At which pressure does the lattice parameter a of ScNi (CsCl type) come to 3.063 Å, within 0.004 Å? Calculations with PBEsol in VASP answer this. The set of permitted settings is 0, 4, 8 and 12 GPa. Runs outside this set are not possible.

The search starts at 0 GPa, which gives 3.124 Å. The current value is too high. Since pressure usually shortens the lattice parameters, the next run uses 8 GPa. It gives 3.063 Å. The target of 3.063 Å is met within tolerance, and the search stops here.